The question is at which share of Sb replaced by Bi the density of GaSb (zinc blende) reaches 5.63 g/cm³, within 0.08 g/cm³. Calculations with optB88-vdW in CP2K 2026.2 answer it. Runs are available only at 0, 25, 50, 75 and 100 %.

Starting at 0 %, the value is 5.22 g/cm³.

Too low a result at the end of the range leaves only one direction open. The first run gave such a result. The next run therefore uses 50 %. It yields 6.06 g/cm³.

A straight line through the last two runs reaches the target at about 24 %. The nearest setting available is 25 %. It gives 5.66 g/cm³.

With this, the target is reached. Three runs were needed in total.